Using MACE-MPA-0 in MACE, we look for a crystal with a transverse speed of sound of 1.937 km/s, within 0.070 km/s, among 9 crystals of three elements. The candidates are calculated one by one.

We start from the volume per atom of each candidate, which earlier calculations provide. The values are collected below.

```
candidate          volume per atom (Å³)
Nb2MnB2 (P4/mbm)                 11.355
ZnCd3O4 (Pm-3m)                  12.852
Al6Co5Rh (P4/mmm)                11.923
MgZr2O5 (Cmcm)                   14.051
LuTaO4 (Cmmm)                    12.950
Al6SbN5 (Cm)                     13.687
LuYCu6 (R-3m)                    16.970
Ga6CoIr (Pmn2_1)                 16.805
FeNi3Si4 (R3)                    10.938
```

We pick candidates with one trend in mind. In earlier results for crystals of three elements, a larger volume per atom mostly came with a lower transverse speed of sound.

1. We start with Al6SbN5. Its transverse speed of sound is 3.731 km/s.
2. We need a lower result, which points to a larger volume per atom. LuYCu6, with 16.970 Å³, gives 1.902 km/s.

This is within the tolerance, so this crystal is the one we were looking for.